# Minimum direct gap of GaN (wurtzite) as a function of strain along [0001] under uniaxial stress

At what strain along [0001] under uniaxial stress does the minimum direct gap of GaN (wurtzite) reach 1.820 eV, within 0.004 eV? Calculations with optB88-vdW in VASP 6.6.1 are used to answer this. Calculations are available only at -1.6, -0.8, 0, +0.8 and +1.6 %.

The first run, at 0 %, gives 1.758 eV. The value is below the target. Since a single run gives no direction, a second run follows at +1.6 %, with 1.615 eV. From a linear estimate through the last two points, the target lies at about -0.69 %. The run at the nearest available setting, -0.8 %, gives 1.818 eV. The result lies within the tolerance, so the search stops here.